Target: a change in volume per atom of -1.7 % (within 0.1 %) for Zr3Hf2O10 (R-3m). The pressure is varied and each setting is calculated with SevenNet-0 in SevenNet. The answer is limited to the computed settings, which are 2, 4, 6 and 8 GPa.

At 8 GPa, the starting point, the result is -3.2 %. A value below the target at the end of the range leaves only one direction open. The run with 4 GPa comes next and gives -1.7 %. This meets the target: at 4 GPa the result is -1.7 %, after two runs.